We search 9 crystals that contain gallium for one with a bulk modulus of 69.1 GPa to within 8.0 GPa, computing each candidate in turn with SevenNet-l3i5+D3(BJ) in SevenNet 0.13.0. For each candidate, the volume per atom is known from earlier calculations and is listed below.

| candidate | volume per atom (Å³) |
|---|---|
| Ga3InS4 (P3m1) | 22.728 |
| GaCu2BSe4 (I-4) | 19.075 |
| AlGaBi2O6 (R3) | 11.537 |
| AlGaO3 (R32) | 9.218 |
| AlGaB2N4 (Amm2) | 8.242 |
| ScGaCu2O4 (P-3m1) | 11.886 |
| GaInTe2 (P-6m2) | 32.487 |
| ScAl2GaO6 (P-3m1) | 10.086 |
| GaInS2 (P-6m2) | 24.072 |

Prior data on crystals that contain gallium link a larger volume per atom with a lower bulk modulus in most cases. This relation directs the search.

First, ScAl2GaO6 is calculated, yielding 208.4 GPa.

The value is too high. Next comes Ga3InS4, with a larger volume per atom of 22.728 Å³, giving 32.9 GPa.

The last two results, joined by a straight line, point to a volume per atom of roughly 20.120 Å³. GaCu2BSe4, with 19.075 Å³, is nearest among those left and returns 69.9 GPa.

The search concludes with this crystal, which matches the target.